# Progress on matching a set Debye temperature among crystals of space group P4/m

Using PET-OMat-S in UPET, we searched among 13 crystals of space group P4/m for one whose Debye temperature is 587.0 K, allowing a deviation of 10.0 K, and calculated the candidates one by one.

The mean nearest-neighbour distance of each candidate is known from earlier calculations and is listed in the table below.

| candidate | mean nearest-neighbour distance (Å) |
|---|---|
| LaLuB4C4 | 1.77 |
| HfTi5Ge4 | 2.62 |
| Ta5NbB4 | 2.24 |
| Al5NiRh4 | 2.56 |
| Hf5NbB4 | 2.28 |
| HfTi5Sn4 | 2.79 |
| HfTi5Ga4 | 2.62 |
| Al5CoRh4 | 2.55 |
| Al5Rh4Ir | 2.60 |
| Al5PtRh4 | 2.61 |
| Fe5Co4Pd | 2.47 |
| HfNb5B4 | 2.23 |
| Mg4CoNiIr10B4 | 2.30 |

The selection was guided by the trend seen earlier for crystals of space group P4/m, in which a larger mean nearest-neighbour distance mostly comes with a lower Debye temperature.

We began with LaLuB4C4 and obtained a Debye temperature of 623.0 K. Since the value lay above the target, the next candidate was Ta5NbB4, which has a larger mean nearest-neighbour distance of 2.24 Å, and its calculation returned 493.5 K. This is too low, so we turned next to a crystal with a smaller mean nearest-neighbour distance, namely HfNb5B4, whose mean nearest-neighbour distance is 2.23 Å. It gave 584.9 K. The search therefore stopped with this crystal as the one being looked for.